Among 8 crystals of space group F-43m that contain fluorine, a crystal with a longitudinal speed of sound of 2.427 km/s ± 0.100 km/s is sought. Candidates are calculated one by one with SevenNet-0 in SevenNet.

The volume per atom of each candidate, known from earlier calculations, is listed below.

| candidate | volume per atom (Å³) |
|---|---|
| MgIn2N2F2 | 15.00 |
| Li4FeF7 | 12.57 |
| Sc2ZnN2F2 | 13.83 |
| CsKGaAgF6 | 17.22 |
| Zr6SnPbO8F12 | 12.10 |
| MgSc4ZnN4F4 | 13.49 |
| MgZnIn4N4F4 | 14.63 |
| CsRbGeF6 | 20.22 |

The selection uses a trend seen in earlier results for crystals of space group F-43m that contain fluorine: a larger volume per atom mostly comes with a lower longitudinal speed of sound.

Starting with Sc2ZnN2F2 gives 6.117 km/s.

Since the result exceeds the target, the search turns to CsRbGeF6, whose volume per atom is larger, at 20.22 Å³. Its result is 2.481 km/s.

This meets the target within the tolerance, and the search among the crystals ends here.